The lattice parameter a of Nb2N (P-31m) should come to 5.299 Å, within 0.001 Å. I search over the share of Nb replaced by Ta, with PBE in CP2K. Only 0, 33.3, 66.7, 83.3 and 100 % can be computed, so I stay with those.

I begin with 0 % and get 5.309 Å. Since the first run sat at an extreme setting and gave too high a value, only one direction is left to search. The next run used 33.3 %. It gave 5.299 Å. That meets the target of 5.299 Å, and I end the search.